# Crystals of space group Amm2 with a prescribed density

A density of 5.1 g/cm³, within 0.2 g/cm³, is sought among 14 crystals of space group Amm2, calculating the candidates one by one with WC in SIESTA 5.4.2.

For all candidates, the mean atomic mass is known in advance:

\begin{tabular}{lr}
\hline
candidate & mean atomic mass (u) \\
\hline
HfPbO3 & 87 \\
CoPd5Ge3 & 90 \\
Ta3VO10 & 54 \\
BaTiO3 & 47 \\
TaTlF8 & 54 \\
BaZr2SnO6 & 53 \\
ZnAl4Ag2Pd & 62 \\
Ti5NiSi2B & 41 \\
BaCaTi2O6 & 37 \\
Zn4AlGa7 & 65 \\
NbWO5 & 51 \\
Ni8Si6GeSn & 52 \\
GaCuS2 & 49 \\
BaSrZn2O4 & 52 \\
\hline
\end{tabular}

Earlier results for crystals of space group Amm2 show that those with a higher mean atomic mass mostly have a higher density. The choice of candidate follows this rule.

1. The search starts with BaTiO3, which gives 6.1 g/cm³.
2. Since the result lies above the target, the next candidate should have a lower mean atomic mass. The choice is BaCaTi2O6 (37 u), giving 5.0 g/cm³.

The result meets the target of 5.1 g/cm³ within the tolerance, so this is the crystal sought.